The biaxial strain in the (010) plane is varied until the strain normal to the plane of Ge3Se4O2 (P1), calculated with PBEsol in the unnamed code, lies within 0.2 % of 1.0 %. Calculations are available only at -2.4, -1.2, +1.2 and +2.4 %.

A first run at +2.4 % yields -1.7 %. The value so far is too low. Since a crystal that is stretched in a plane usually gets thinner across it, the next setting is +1.2 %, which gives -0.9 %.

A linear estimate from the last two runs puts the target near -1.7 %. The closest available setting is -1.2 %, which gives 1.0 %. That is close enough to 1.0 %. The search needed three runs in all.